A search over the pressure for a target minimum direct gap of LaYGa2O6 (R32)

At which pressure does LaYGa2O6 (R32) attain a minimum direct gap of 4.3 eV within 0.1 eV? I address this question with PBEsol in GPAW 26.7.0. For the crystal structures, I relied on a prior relaxation performed with PBE. For this question I was limited to 0, 5, 10 and 15 GPa.

A first calculation at 0 GPa results in 3.4 eV. My first result, obtained at one limit of the settings, was below the target. With only one direction left to explore, I ran 5 GPa next and obtained 3.7 eV.

From a linear estimate based on the last two runs, I expect the target near 15.0 GPa. I run the closest available setting, 15 GPa, and obtain 4.3 eV. This matches the target of 4.3 eV within the tolerance, so I stopped the search after three runs.